The target is a density of 2.423 g/cm³ for K2SnCl6 (P4/mnc), with a tolerance of 0.005 g/cm³. The biaxial strain in the (001) plane is varied between runs, each calculated with PBE in ABINIT 10.8.3. At settings other than 0, +1.2, +2.4 and +3.6 %, no runs could be done.

Starting at +1.2 %, one obtains 2.457 g/cm³.

It is known that stretching a crystal usually lowers its density. With the current value too high, the search therefore moves to +3.6 %, where the result is 2.393 g/cm³.

Drawing a straight line through the two most recent results gives an estimate of about +2.5 %. At the nearest available setting, +2.4 %, the value is 2.425 g/cm³.

Since this value satisfies the tolerance, the search terminates after three runs.